Candidates: 10 crystals of space group P-3m1. The formation energy of each is calculated in turn with PBEsol in the unnamed code until one reaches −0.736 eV/atom within 0.040 eV/atom. Candidate mean nearest-neighbour distances from earlier calculations are tabulated below.

\begin{tabular}{lr}
\hline
candidate & mean nearest-neighbour distance (Å) \\
\hline
Al3Pd2 & 2.5321 \\
LaAl2Ge2 & 2.6624 \\
Ta2W & 2.7795 \\
Nb2W & 2.7890 \\
CdCu2SnO4 & 1.8941 \\
ZrSi2N3 & 1.9975 \\
In3Ir2 & 2.7162 \\
LaMg2Ge2 & 2.7998 \\
Ba3Zr2HfO9 & 2.2566 \\
Ti3Mo3C2O4 & 2.1610 \\
\hline
\end{tabular}

The choice of candidate follows a trend seen in earlier results for crystals of space group P-3m1. There, a larger mean nearest-neighbour distance mostly comes with a higher formation energy.

Candidate 1: CdCu2SnO4. Result: −0.797 eV/atom.

Since the value falls short of the target, ZrSi2N3 is chosen next for its larger mean nearest-neighbour distance of 1.9975 Å. Result: −0.736 eV/atom.

This crystal meets the target of −0.736 eV/atom within tolerance. The search ends after two runs.